Which share of Cd replaced by Zn brings the lattice parameter a of NaLaCd4P4 (P2/m) to 7.1206 Å, within 0.0070 Å? PET-MAD-S 1.6 calculations in UPET are made at several settings to find out. Runs are available only at 0, 25, 50, 75 and 100 %.

A first calculation at 75 % yields 6.9826 Å. The value is below the target. To find the direction, a second run is made at 50 %, giving 7.0998 Å. Still short of the target after a step in the right direction, the search moves on to 0 %: 7.1337 Å. A linear estimate from the last two results puts the target near 19 %. The closest setting is 25 %, which gives 7.1166 Å. This is within the tolerance. The search ends after four runs.

Below, each run appears in the order in which it was made.

```
share replaced (%)   a (Å)
75                  6.9826
50                  7.0998
0                   7.1337
25                  7.1166
```